# Identifying a crystal with a prescribed density among crystals of two elements

The question considered here is which of 12 crystals of two elements reaches a density of 4.15 g/cm³ to within 0.40 g/cm³. Calculations in GPAW 26.7.0 with PBEsol address it, candidate by candidate.

The following table lists the known mean atomic mass of each candidate.

```
candidate,mean atomic mass (u)
Sc2C (antifluorite),34
TaRu (CsCl type),141
AlO (CsCl type),21
Ti3Sn (Cu3Au type),66
ZnS2 (Pa-3),43
NbC (rock salt),52
CdF2 (fluorite),50
Ta3Ru (Fm-3m),161
MnAu (CsCl type),126
Mo3Si (Pm-3n),79
BeTe (zinc blende),68
Ti3Nb (Cu3Au type),59
```

As earlier results for crystals of two elements show, those with a higher mean atomic mass mostly have a higher density as well, and this relationship informs the order in which candidates are examined.

For Ti3Nb, the first crystal considered, the density comes out as 5.82 g/cm³. Since the result exceeds the target, the next candidate is chosen with a lower mean atomic mass. This is ZnS2, with a mean atomic mass of 43 u, and its calculation yields 4.22 g/cm³. This crystal is therefore the one that was sought, and the search ends after two runs.